This search determines the biaxial strain in the (001) plane that brings the strain normal to the plane of Bi3AsO7 (P-1) to 0.34 % (tolerance 0.07 %). Each run is a SevenNet-l3i5 calculation in SevenNet 0.13.0. Runs are available only at -1, -0.5, +0.5 and +1 %.

At −1 %, the starting point, the result is 0.72 %. The result so far is too high. Since a crystal that is stretched in a plane usually gets thinner across it, the next run uses −0.5 %, which gives 0.35 %. The value falls inside the tolerance, and the search ends here.